We search 10 crystals of space group I-4m2 for a maximum zone-centre phonon frequency without LO shift of 259 cm⁻¹, with a tolerance of 7 cm⁻¹. Candidates are calculated one by one using PBE in VASP 6.6.1. The following table gives the bulk modulus of the candidates, taken from earlier calculations.

```
candidate  bulk modulus (GPa)
CdHg4S5                    51
AlGa2As3                   63
Ga3As2P                    66
Ga3SbAs2                   54
Mg3Se2S                    49
GaIn2As3                   52
GaIn2Sb3                   39
Hg3Te2S                    38
Al3P2N                    104
GaIn2P3                    64
```

Within crystals of space group I-4m2, earlier results show that the maximum zone-centre phonon frequency without LO shift is mostly higher when the bulk modulus is higher. Candidates are chosen with this in mind.

For GaIn2Sb3, the first candidate, the calculation gives 192 cm⁻¹.

The value is too low. CdHg4S5, with a higher bulk modulus of 51 GPa, comes next and gives 257 cm⁻¹.

With this result the target of 259 cm⁻¹ is met, and the search among the crystals is complete.